Selecting the pressure for a given density in LaLuAl2O6 (P-3m1)

Calculations with PET-OMat-S+D3(BJ) in UPET are used to find the pressure at which the density of LaLuAl2O6 (P-3m1) matches 6.66 g/cm³, with a tolerance of 0.02 g/cm³. Runs were possible at 0, 3, 6, 9 and 12 GPa only, and the discussion below is confined to these settings.

A first run is made at 0 GPa, yielding 6.26 g/cm³. At 6 GPa, the calculation gives 6.48 g/cm³. This setting was selected because the preceding value was too low and because pressure raises the density. Drawing a straight line through the two most recent results, the target would be met at approximately 10.9 GPa. The calculation is therefore made at 12 GPa, the nearest available setting, and gives 6.67 g/cm³. This is sufficiently close to the target value of 6.66 g/cm³, and the search ends here.